### Finding the strain along [010] under uniaxial stress that gives RbAgAu6S4 (Cm) the wanted density

For RbAgAu6S4 (Cm), we search for the strain along [010] under uniaxial stress that gives a density of 7.464 g/cm³, with a tolerance of 0.008 g/cm³. The calculations use PBE in VASP. The available settings are -2, -1, 0, +1 and +2 %. Nothing in between can be computed.

Our starting point is +2 %, with a result of 7.439 g/cm³. We know that stretching a crystal usually lowers its density. With the current value too low, that points towards 0 %, and the run there gives 7.516 g/cm³. Fitting a straight line to the last two points gives about +1.4 %. The closest setting we can use is +1 %, with a result of 7.477 g/cm³. Here the search runs out of settings. 7.464 g/cm³ lies between what +1 % and +2 % give, but both results are outside the tolerance. The nearer one comes from +1 %, with 7.477 g/cm³. A straight line between the two results suggests about +1.3 % as the setting that would reach the target.

To keep track of what was done, the runs are summarised here in the order they were made.

```
strain (%)  density (g/cm³)
2                     7.439
0                     7.516
1                     7.477
```